The electron affinity of SnO2 (rutile) is to be brought to 6.225 eV, within 0.020 eV, by adjusting the thickness of a film with (100) faces. Each run is a PBE calculation in GPAW 26.7.0. Only the settings 4.8, 7.2, 9.7 and 12.1 Å may be used for the runs.

The search begins at 9.7 Å, which gives 6.514 eV. With the value too high and only one run available, the direction is unknown, and a second run at 7.2 Å returns 6.377 eV. The last step went the right way but not far enough, so the next run is at 4.8 Å, further on. It gives 6.227 eV. This falls within the tolerance of the target, so the search ends.